At which pressure does the band gap of Se (P3_221) reach 1.14 eV, within 0.04 eV? Calculations with HSE06@PBE in GPAW answer this. The crystal structures come from an earlier relaxation with r2SCAN+D3(BJ). The available runs use 0, 2, 4 and 6 GPa, and nothing lies in between.

We start at 0 GPa and obtain 1.52 eV. The search starts at the end of the available range, but the value there is too high. As a result, every remaining candidate lies on one side, and 4 GPa comes next. It yields 0.88 eV. A linear estimate from the last two runs puts the target near 2.4 GPa. We run the nearest available setting, 2 GPa, and obtain 1.14 eV. That is close enough to the target of 1.14 eV, and the search ends here.